Search among crystals that contain germanium for a specified band gap

Among 13 crystals that contain germanium, a crystal with a band gap of 0.547 eV (tolerance 0.070 eV) is sought. Candidates are calculated one after the other with PBEsol using VASP 6.6.1. Values of the formation energy are available for all candidates from earlier calculations. They are set out in the following table.

| candidate | structure | formation energy (eV/atom) |
|---|---|---|
| Sr6GeCO2 | Imm2 | -1.106 |
| Sr2MgGe2O7 | P-42_1m | -2.493 |
| ZrHf5Ni3Pt3Ge6 | Pmm2 | -0.891 |
| HfNbSiGe | Pmm2 | -0.444 |
| Hf4Ni4Ge3Sn | P-43m | -0.755 |
| CoCuGe2 | Pnnm | -0.102 |
| Cd2GeO4 | I-42d | -1.402 |
| Zn2Ge2SbAsP2 | P1 | -0.103 |
| Ba2GeTe3 | P-3m1 | -1.135 |
| Na6GeSe | P-6m2 | -0.355 |
| HfSi2Ge2Sn3O16 | Pmm2 | -2.171 |
| Ge4TeS3 | Pm-3m | -0.133 |
| Pd2Ru2SiGe | P-6m2 | -0.217 |

Earlier results for crystals that contain germanium show that a higher formation energy mostly goes with a smaller band gap. This is used to guide the choice of candidates.

The first candidate is Pd2Ru2SiGe, and its band gap comes out as 0.000 eV. The value falls short of the target. Next, Hf4Ni4Ge3Sn is chosen for its lower formation energy (-0.755 eV/atom), and 0.519 eV is obtained. The search is ended here, since this crystal is the one sought. It was found after two runs.